**Selection among films with (11-20) faces by electron affinity**

From a set of 9 films with (11-20) faces, a crystal with an electron affinity of 4.206 eV is sought, with a tolerance of 0.070 eV. The electron affinity is computed for one candidate at a time using LDA in CP2K. Prior to these calculations, all structures were relaxed with HSE06. Values of the band gap from earlier calculations are available for each candidate and are shown in the table below.

```
candidate,crystal structure,film,band gap (eV)
Ga4InP5(11-20),R3m,5.9 Å,0.46
InBiO3(11-20),R3c,11.7 Å,2.35
MgTe(11-20),NiAs type,6.3 Å,0.54
SnPb3O6(11-20),R-3,11.9 Å,0.88
ZrZnN2(11-20),P3m1,4.9 Å,1.65
Al2Ga3SbP4(11-20),R3m,3.9 Å,1.82
Zn3HgS4(11-20),P3m1,7.7 Å,1.81
Zn2Cd3Te3S2(11-20),R3m,4.3 Å,2.24
Y2ZnNiO6(11-20),R-3,10.9 Å,0.49
```

The selection of candidates is guided by earlier results for films with (11-20) faces, in which a larger band gap mostly goes with a smaller electron affinity.

The search begins with ZrZnN2(11-20). Its electron affinity is calculated to be 2.881 eV. The value lies below the target. The search therefore moves to MgTe(11-20), whose band gap of 0.54 eV is smaller, and obtains 5.222 eV. On a linear estimate from the last two results, the target corresponds to a band gap of about 1.02 eV. The candidate nearest to this is SnPb3O6(11-20), at 0.88 eV, and the calculation gives 4.566 eV. No candidate remains to be evaluated within the expected interval. The results obtained and the selection rule place the band gap of the wanted crystal between 0.88 eV and 1.65 eV, and no untried candidate lies there. The nearest value found was 4.566 eV, for SnPb3O6(11-20).